### Looking through crystals that contain tin for a given density

We're looking among 8 crystals that contain tin for one with a density of 5.237 g/cm³, give or take 0.200 g/cm³. Each candidate is calculated with MACE-MPA-0 in MACE, one after the other. The mean atomic mass of every candidate is known in advance, so here it is.

| candidate | mean atomic mass (u) |
|---|---|
| NiCuPdSn (F-43m) | 86.8 |
| Ni3Ag3Sn2 (Pmm2) | 92.1 |
| Lu4GeSnTe2 (I-4) | 143.3 |
| BaSn2PbO6 (Pmm2) | 67.8 |
| BaNb2SnO6 (P4/mmm) | 53.8 |
| BaSnO3 (cubic perovskite) | 60.8 |
| ZnAu2Sn2Pb (R3m) | 150.7 |
| SnSiO4 (P-6m2) | 35.1 |

For crystals that contain tin, the mean atomic mass and the density have mostly risen together in earlier results: a higher mean atomic mass, a higher density. That tells us where to look next.

So we try BaSn2PbO6 first, and the density is 7.748 g/cm³.

Too high. We go to a lower mean atomic mass and take BaNb2SnO6, whose mean atomic mass is 53.8 u. That gives 6.323 g/cm³.

The linear estimate says a mean atomic mass of about 43.1 u. The best match left is SnSiO4, with 35.1 u, and it comes out at 2.550 g/cm³.

We've now done three runs, and it's worth stepping back. The pattern in the results, together with the search rule, points to a mean atomic mass between 35.1 u and 53.8 u. When we check the candidates we haven't run yet, none of them has a value there. So we stop here without a match, and the closest result remains 6.323 g/cm³ for BaNb2SnO6.